**A chosen Debye temperature sought among crystals of space group P-31m**

For 9 crystals of space group P-31m, the aim was to find one with a Debye temperature of 922.3 K, within 20.0 K. The Debye temperature was obtained one candidate at a time, with PBEsol in VASP 6.6.1. The following table lists the mean atomic mass of each candidate, as already known:

```
candidate,mean atomic mass (u)
PbSb2O6,60.75
SnSb2O6,50.91
La2MoO6,52.20
NiP2O6,24.07
MgSn2Br6,82.35
SrPd2O6,44.05
Al2MoO6,27.32
GaSiO3,29.16
SrBi2O6,66.84
```

For crystals of space group P-31m, a higher mean atomic mass has been found in earlier results to go mostly with a lower Debye temperature. The choice was guided by this. A value of 166.8 K was obtained for MgSn2Br6, the first candidate. Too low, so the search moved to a lower mean atomic mass, choosing Al2MoO6 at 27.32 u. It gave 917.1 K. The tolerance is met, so this is the crystal that was being looked for.